### Target shortest interatomic distance of InAs (zinc blende): scan over pressure

The aim was to find the pressure at which the shortest interatomic distance of InAs (zinc blende) reached 2.409 Å, within 0.010 Å. This was answered with r2SCAN calculations in the unnamed plane-wave code. Only the settings 0, 0.9, 9 and 30 GPa were available for the runs.

The first run, at 9 GPa, gave 2.542 Å.

The result up to this point was too high, and pressure usually brings the atoms closer together. The search therefore went on with 30 GPa, which gave 2.413 Å. That met the target of 2.409 Å within the tolerance, so the search stopped.